The question was which of 14 crystals that contain tellurium had a volume per atom of 20.000 Å³, within 0.900 Å³. The volume per atom was calculated for one candidate at a time with PET-OMat-S in UPET 0.3.1.

The search made use of the mean atomic mass, known for every candidate, as listed in the following table.

| candidate | structure | mean atomic mass (u) |
|---|---|---|
| Cd2TeSe | P-4m2 | 108 |
| Sn4Te2SeS | Pmm2 | 105 |
| CdPb4Te4S | R3m | 148 |
| ScTlTe2 | R-3m | 126 |
| Ge2Sn4Te3Se3 | P2/m | 103 |
| Cd6TeSeS4 | P3m1 | 84 |
| Zn2TeSe | Pm | 84 |
| CdPbTe2 | R3m | 144 |
| CsFeTe2 | C2/c | 111 |
| LiCrTe2 | P-3m1 | 79 |
| CoAuTe4 | P2_1/c | 128 |
| Hg6Te5S | Cm | 156 |
| TeO2 | P4_32_12 | 53 |
| Sn2Te6C | C222 | 113 |

In selecting candidates, I relied on the trend found earlier for crystals that contain tellurium: those with a higher mean atomic mass mostly showed a larger volume per atom.

1. The first candidate was Hg6Te5S, whose volume per atom came out as 35.178 Å³.
2. As the result lay above the target, Ge2Sn4Te3Se3 was taken next for its lower mean atomic mass of 103 u, and it gave 28.347 Å³.
3. The result was too high. A candidate with a lower mean atomic mass was therefore chosen, LiCrTe2 at 79 u, and it gave 23.319 Å³.
4. A linear estimate from the last two results put the target near a mean atomic mass of 63 u. The closest remaining candidate was TeO2 (53 u), which gave 15.751 Å³.

The closest value obtained was 23.319 Å³, for LiCrTe2. The results up to that point, read together with the rule used to choose candidates, indicated that the wanted crystal would have a mean atomic mass between 53 u and 79 u. Because no remaining candidate had a mean atomic mass within that range, the search was concluded after four runs without a match.